## Identification of a crystal with a prescribed density among crystals that contain sulfur

Among 13 crystals that contain sulfur, the one with a density of 3.26 g/cm³, within 0.20 g/cm³, is sought. The density is calculated for one candidate at a time with r2SCAN+D4 in VASP 6.6.1.

The table below summarizes the mean atomic mass of each candidate, which does not need to be calculated.

| candidate | mean atomic mass (u) |
|---|---|
| SiS2 (P3_221) | 30.7 |
| La2SO2 (P-3m1) | 68.4 |
| Al2SeS (P-6m2) | 41.2 |
| Sb2TeSeS (Pm) | 96.4 |
| Li2H2SO5 (P2_1) | 12.8 |
| Bi4Te4SeS (P2/m) | 145.7 |
| CdSCl (P2_1/m) | 60.0 |
| Mg2SbS2 (P6_3/mmc) | 46.9 |
| In2SeS (P-6m2) | 85.2 |
| Mg4CdSe2S3 (R3m) | 46.4 |
| Bi4Se3SCl4 (Pm) | 103.9 |
| SeS3 (Im-3m) | 43.8 |
| CdS (wurtzite) | 72.2 |

Candidates were chosen with reference to earlier results for crystals that contain sulfur, which show that a higher mean atomic mass mostly goes with a higher density.

A first calculation is performed for Bi4Se3SCl4 and yields a density of 6.20 g/cm³. As the value exceeds the target, a candidate with a lower mean atomic mass is chosen, namely Al2SeS (41.2 u), which yields 2.93 g/cm³. Based on a straight line through the last two values, the target lies at a mean atomic mass of approximately 47.5 u. The closest candidate not yet calculated is Mg2SbS2, at 46.9 u, and its result is 3.19 g/cm³. This crystal is thus the one sought, and no further candidates were calculated. In total, three runs were made.